### Search over strain along [001] under uniaxial stress for a target minimum direct gap of SiGe3Sn2N8 (Pm)

For SiGe3Sn2N8 (Pm), the strain along [001] under uniaxial stress was sought at which the minimum direct gap equalled 1.34 eV to within 0.01 eV. The minimum direct gap was calculated with PBEsol using VASP. No settings other than -2, -1, 0, +1 and +2 % could be used for the runs.

The initial setting was 0 %, for which 1.40 eV was obtained.

Being too high, the result called for a second run, since one run alone did not indicate the direction. At +2 %, the value was 1.34 eV. This met the target of 1.34 eV within the tolerance, and no further runs were made.